For a set of 12 crystals of three elements, the task is to find one with an effective hole mass of 0.41 mₑ, within 0.04 mₑ. Candidates are calculated one by one with PBEsol in the unnamed code.

The band gap of each candidate is known from earlier calculations and is listed in the table below.

| candidate | structure | band gap (eV) |
|---|---|---|
| CaZn5O6 | P3m1 | 0.8 |
| CsCaBr3 | P6_3/mmc | 4.1 |
| AlIn3P4 | P-43m | 1.2 |
| AlInAs2 | I-42d | 0.7 |
| Ga3In2N5 | I-4m2 | 0.5 |
| Ga2In3P5 | Imm2 | 0.9 |
| Al5As4P | Imm2 | 1.3 |
| Si5GeN8 | Pm | 4.0 |
| BiTeF | P6_3mc | 1.1 |
| Ga5BP6 | Cm | 1.1 |
| MgGeN2 | I-42d | 2.6 |
| Ga4As3P | Amm2 | 0.7 |

The choice was guided by earlier results for crystals of three elements, among which those with a larger band gap mostly also have a larger effective hole mass.

1. AlInAs2 is calculated first, with a result of 0.15 mₑ.
2. This is too low, so a crystal with a larger band gap is next: Al5As4P, whose band gap is 1.3 eV. It gives 0.30 mₑ.
3. Because this is too low, we move to a larger band gap and calculate Si5GeN8, whose band gap is 4.0 eV. This gives 1.07 mₑ.
4. This is too high, so a crystal with a smaller band gap is next: MgGeN2, whose band gap is 2.6 eV. It gives 0.53 mₑ.

We stopped after four runs because no untried candidate has a band gap between 1.3 eV and 2.6 eV. According to the results and the search rule, this is the range where the wanted crystal should lie. Among the computed crystals, Al5As4P was closest, at 0.30 mₑ.